### Minimum direct gap target across crystals that contain lead

Search across 12 crystals that contain lead. Target minimum direct gap: 0.820 eV ± 0.100 eV. Each candidate is run with HSE06 in the unnamed code. Available beforehand: mean atomic mass for every candidate.

| candidate | structure | mean atomic mass (u) |
|---|---|---|
| PbS | rock salt | 120 |
| Ti3Pb2O8 | C2/m | 53 |
| HfPbO3 | R3m | 87 |
| GePb3O4 | I4mm | 95 |
| Pb3O4 | Pbam | 98 |
| SnPb3O4 | I4mm | 101 |
| ScTaPb2O6 | Fm-3m | 74 |
| HgPbS2 | P-4m2 | 118 |
| SnPb3Se4 | C2/m | 132 |
| CdPbO3 | R-3 | 74 |
| MgCdPb2P4 | I-4 | 84 |
| SnPbO3 | R3m | 75 |

The choice follows a trend seen before in crystals that contain lead. A higher mean atomic mass there mostly means a smaller minimum direct gap.

Pb3O4 is run first and gives 2.644 eV.

The result is above target, so SnPb3Se4, with a higher mean atomic mass of 132 u, is next. It gives 0.462 eV.

A straight line through the last two results puts the target at a mean atomic mass of about 126 u. Closest remaining: PbS (120 u), giving 0.865 eV.

This crystal is the one the search was looking for.